# Selecting one of the crystals of three elements by its formation energy

Among 12 crystals of three elements, we seek one whose formation energy is -2.07 eV/atom, to within 0.10 eV/atom. Each candidate is calculated in turn with PBE+U, using VASP. Earlier work has established the volume per atom of all candidates. The values are as follows.

| candidate | structure | volume per atom (Å³) |
|---|---|---|
| Gd3Cd6Ag2 | Im-3m | 24.2 |
| V3BiO6 | Cc | 11.4 |
| Ba3Mn10O17 | R-3m | 13.2 |
| MgVF5 | C2/c | 12.9 |
| Ca3FeF8 | Cmcm | 15.3 |
| Eu2Mo3Si4 | P2_1/c | 17.7 |
| K2EuIn7 | Cmcm | 31.2 |
| Eu2Ga8Fe | P4/mmm | 19.9 |
| LiCr7O12 | Im-3 | 10.2 |
| Gd3Ni7P4 | C2/m | 14.4 |
| NbFeO4 | P-1 | 13.3 |
| Gd6Rh4Te15 | C2/m | 28.4 |

Earlier results for crystals of three elements show that those with a larger volume per atom mostly have a higher formation energy as well. This guides the choice of the next candidate.

The first candidate is Eu2Mo3Si4. Its formation energy comes out as -0.34 eV/atom.

The value lies above the target, which points to a crystal with a smaller volume per atom. For LiCr7O12, with 10.2 Å³, the result is -2.08 eV/atom.

The result matches the target of -2.07 eV/atom within the tolerance, so this is the crystal we were looking for.